Setting the mean nearest-neighbour distance of Al3GaO6 (R3) by adjustment of the share of Al replaced by In

Calculations with SevenNet, using SevenNet-l3i5, are employed to determine the share of Al replaced by In at which the mean nearest-neighbour distance of Al3GaO6 (R3) equals 2.0715 Å to within 0.0100 Å. Calculations are, however, available only at 0, 33.3, 66.7 and 100 %, so the answer must be drawn from these settings alone.

A first calculation at 66.7 % produces 1.9735 Å. To learn how the value responds, a second calculation is carried out at 100 %, the first having come out too low. It yields 2.0770 Å.

This falls within the tolerance, and the search concludes after two runs. The runs, interpolated, suggest that 2.0715 Å itself corresponds to approximately 98.2 %.